Which strain along [11-20] under uniaxial stress gives Zr2HfSe3S3 (P3m1) a band gap of 0.922 eV? The tolerance is 0.030 eV. Runs with HSE06 in VASP 6.6.1 settle this. Relaxation of the structures was done separately, with r2SCAN+D3(BJ). The permitted settings are -4.5, -3, -1.5 and 0 %. Runs at other settings are not possible.

A first calculation at 0 % yields 1.317 eV.

The opening run used the extreme setting at one end. Its value lay above the target. The remaining candidates all lie on one side of it. Of these, -3 % comes next. It yields 0.919 eV.

This is close enough to the target. No further runs are needed.